Which of 11 films that contain sulfur has a minimum direct gap of 2.91 eV, within 0.10 eV? The minimum direct gap is calculated with LDA in SIESTA, one candidate at a time.

In the following table, the mean nearest-neighbour distance known from earlier calculations is shown for each candidate.

```
candidate,crystal structure,film,mean nearest-neighbour distance (Å)
SrCu2S2(100),I4/mmm,11.2 Å,2.3916
Hg3TeS2(110),–,"7 Å, S at the surface",2.6223
K2SCl2O5(010),–,"11 Å, S at the surface",1.7885
MgZnSeS(11-20),P3m1,4.0 Å,2.3245
CdHgSeS(11-20),R3m,8.5 Å,2.5066
Ge2TeS(11-20),R3m,10.0 Å,2.5256
CaSO4(001),Cmcm,10.5 Å,1.6206
MgCdTeS(11-20),R3m,6.5 Å,2.5027
Al2S3(10-10),R-3c,3.5 Å,2.2810
Cd2TeS(110),–,"9 Å, S at the surface",2.5680
CdHgS2(11-20),R3m,8.3 Å,2.4593
```

The choice is guided by earlier results for films that contain sulfur, in which the minimum direct gap is mostly smaller where the mean nearest-neighbour distance is larger.

The search is begun with CdHgSeS(11-20), for which 1.15 eV is obtained. As the value lies below the target, Al2S3(10-10) is selected, having a smaller mean nearest-neighbour distance of 2.2810 Å. It gives 2.95 eV. The crystal looked for is thus identified, its result matching the target of 2.91 eV.